The question is at which pressure the density of Co2NiRhP2 (P-62m) reaches 8.640 g/cm³, within 0.030 g/cm³. Calculations with PBE in the unnamed plane-wave code answer it. No runs can be made at settings other than 0, 5, 10 and 15 GPa.

Run 1: 0 GPa. Result: 8.098 g/cm³. The last result was too low. It follows from physics that pressure raises the density. The search accordingly proceeds to 5 GPa. The run gives 8.297 g/cm³. By a straight line through the last two points, the target lies near 13.6 GPa. 15 GPa is the nearest setting available. It yields 8.639 g/cm³. The tolerance is met. The search concludes with three runs in total.